Our target is a mean nearest-neighbour distance of 1.8259 Å for Si3SnO8 (Pmmm), with a tolerance of 0.0040 Å. The quantity to vary is the share of Si replaced by Ge. Calculations are done with rigid-ion Morse in LAMMPS. Only the settings 0, 33.3, 66.7 and 100 % are available for the calculations.

The first run is at 100 %. It gives 1.9014 Å.

The first setting lies at the end of the range. Its value is too high. So the search continues on the one side that is left, with 33.3 %. This gives 1.8518 Å.

The direction is correct. The step was too small, so we try 0 %. This gives 1.8246 Å.

The tolerance is met. The search took three runs.

For exactly 1.8259 Å, interpolation between the runs suggests about 1.6 %.